### Finding a wanted shear modulus among crystals of space group P3m1

Which of 14 crystals of space group P3m1 has a shear modulus of 22.2 GPa, to within 0.8 GPa? We calculate the shear modulus one candidate at a time with rev-vdW-DF2 in CP2K 2026.2.

For each candidate the volume per atom is already known from earlier calculations:

| candidate | volume per atom (Å³) |
|---|---|
| MoSnTe4 | 29.966 |
| Ag2PbBiI | 32.353 |
| SiSeS | 19.995 |
| TiSeS | 20.412 |
| ZnCd3Te4 | 34.476 |
| K2Pb2SbP | 35.557 |
| MoSeS | 19.349 |
| HfTeSe | 28.086 |
| Zr2Se3S | 24.644 |
| TaPtSnS6 | 20.381 |
| PtSnS4 | 21.322 |
| AlGaIn2Te4 | 34.328 |
| ZrHfSe2S2 | 23.493 |
| HfSnS4 | 22.887 |

Among crystals of space group P3m1, a larger volume per atom has in earlier results mostly gone with a lower shear modulus, and we use this to pick the next candidate.

First we calculate ZnCd3Te4 and obtain 13.8 GPa. The result is below the target. Next is HfTeSe, with a smaller volume per atom of 28.086 Å³, which gives 22.1 GPa. The search ends here, since this crystal is the one sought.